Using PBEsol in SIESTA, I searched for the pressure at which GaInCu2S4 (I-42m) has a minimum direct gap of 0.648 eV, with a tolerance of 0.010 eV. Prior to the calculations reported here, each structure was relaxed with HSE06. Because the available runs cover just 0, 1.5, 3, 4.5 and 6 GPa, the question can only be answered to the resolution of these settings.

The search began with a run at 0 GPa, giving 0.399 eV. The first run used the setting at one end of the available range, and the value it gave was too low. This meant that only the settings on one side of it were left to try, so the next run used 3 GPa, which gave 0.559 eV. A linear estimate from the last two runs puts the target at roughly 4.7 GPa, so the next run was at 4.5 GPa, the closest setting available. It gives 0.649 eV. Since this is within the tolerance, the search stopped at this point, having taken three runs.